# Electron affinity of MgTe (wurtzite) as a function of thickness of a film with (10-10) faces

Which thickness of a film with (10-10) faces gives MgTe (wurtzite) an electron affinity of 3.40 eV within 0.01 eV? Calculations with PBE in VASP answer this. The accessible settings are limited to 4, 8, 12 and 16 Å.

A first calculation at 8 Å returns 3.35 eV. The result falls short of the target. A run at 4 Å shows which way to move, giving 2.97 eV. The result moved away from the target. Reversing direction, the next run at 12 Å returns 3.40 eV. This meets the target within the tolerance, which ends the search.